The task here is to find, among 13 crystals that contain aluminium, a crystal whose shear modulus is 83.6 GPa within 2.0 GPa. Each candidate is calculated in turn with MACE-MPA-0 in MACE 0.3.16.

The table below lists the volume per atom of each candidate, as known from earlier calculations.

```
candidate     structure  volume per atom (Å³)
NaLiAl2O4        C222_1                 12.05
AlGa3SbAs3           Cm                 24.97
Al4CoPtIr2         Cmmm                 13.42
NbAl2Ni         Heusler                 14.08
AlCoCuIr          F-43m                 12.77
Al4GaAs5             Cm                 23.44
Y2Sc4AlInN8         P-1                 12.15
ScAlIn2O6         P-6m2                 12.27
Al8AsP7              R3                 19.57
Al5InP4N2            Pm                 17.70
AlFe2Cu            Pmmm                 12.18
Al3BiO6              R3                 10.32
Al5Ni2CuPtIr         Cm                 14.41
```

The search is guided by a trend seen in earlier results for crystals that contain aluminium, namely that those with a larger volume per atom mostly have a lower shear modulus. The search opens with AlCoCuIr, which gives 68.5 GPa. We are below the target, so a crystal with a smaller volume per atom comes next. For NaLiAl2O4, with 12.05 Å³, the value is 46.3 GPa. For NaLiAl2O4 the value has moved the wrong way, although the volume per atom suggested otherwise. This is a reminder that the volume per atom is only a rough guide, and the search continues. Since the value is too low, we choose Al3BiO6, which has a smaller volume per atom of 10.32 Å³. The calculation yields 83.5 GPa. Since the result falls within the tolerance, the search ends with this crystal.